**Finding the pressure at which CoNi3SiGe (P3m1) reaches a target density**

Which pressure gives CoNi3SiGe (P3m1) a density of 8.893 g/cm³, within 0.020 g/cm³? Runs with LDA in CP2K are carried out until this is settled. Only the settings 0, 3, 6 and 9 GPa can be used in the calculations.

We begin at 0 GPa and obtain 8.782 g/cm³. It is known that pressure raises the density. With the present value too low, the search therefore continues with 3 GPa, and the result is 8.890 g/cm³. Since this is within the tolerance, the search is complete.